We want to find the thickness of a film with (001) faces at which Cd2P3I (C2/c) has a surface energy of 0.742 J/m², give or take 0.004 J/m². To find it, we run PBEsol in Quantum ESPRESSO 7.5. The set of possible runs is limited to 3.7, 7.4, 11.1 and 14.7 Å.

Starting at 7.4 Å, the result is 0.687 J/m². That's too low, but one run doesn't tell us which way to go, so we try 11.1 Å next. It gives 0.732 J/m². That went the right way without reaching the target. Going further, to 14.7 Å, gives 0.743 J/m². That meets the target of 0.742 J/m² within the tolerance. The search took three runs in total.